For Ga3In4As7 (C2), we look for the share of Ga replaced by Al at which the formation energy comes to −0.4176 eV/atom, within 0.0040 eV/atom. Each run is a calculation with PET-MAD-S 1.6 in UPET. Calculations are available only at the following settings: 0, 33.3, 66.7 and 100 %.

At 66.7 %, the first calculation gives −0.4442 eV/atom.

This lies below the target. To learn which way the value moves, we add a run at 100 %, and it gives −0.4709 eV/atom.

A straight line through the last two runs reaches the target at about 34 %. The nearest available setting is 33.3 %, which gives −0.4180 eV/atom.

That is close enough to −0.4176 eV/atom, and the search stops after three runs.